Which of 10 crystals of space group P4mm has a density of 8.711 g/cm³, within 0.300 g/cm³? The density is calculated with PBE in the unnamed code for one candidate at a time. The mean atomic mass of each candidate is already known and is listed below.

| candidate | mean atomic mass (u) |
|---|---|
| BP2 | 24.3 |
| Ta2SiO3 | 73.0 |
| TaW6Ge | 169.6 |
| MgIr4C3 | 103.7 |
| Be3S5 | 23.4 |
| ZrHfS3 | 73.2 |
| La2O3 | 65.2 |
| TeO4 | 38.3 |
| Ti3NiSi4 | 39.3 |
| Sn2PbO3 | 82.1 |

The choice of candidates rests on earlier results for crystals of space group P4mm: in these, a higher mean atomic mass usually comes with a higher density.

For Be3S5, the first candidate, the calculated density is 1.736 g/cm³. This is too low, so a crystal with a higher mean atomic mass comes next: Sn2PbO3, with a mean atomic mass of 82.1 u. It gives 6.799 g/cm³. By a linear estimate, a mean atomic mass of about 104.3 u should meet the target. Among the remaining crystals, MgIr4C3 lies nearest with 103.7 u. Its result is 10.732 g/cm³. Across three runs, the search narrowed the mean atomic mass of the wanted crystal to the interval from 82.1 u to 103.7 u, as the results and the guiding rule require. The candidate list holds no untried crystal in that interval, and the search ends without a result. The closest value obtained was that of Sn2PbO3, 6.799 g/cm³.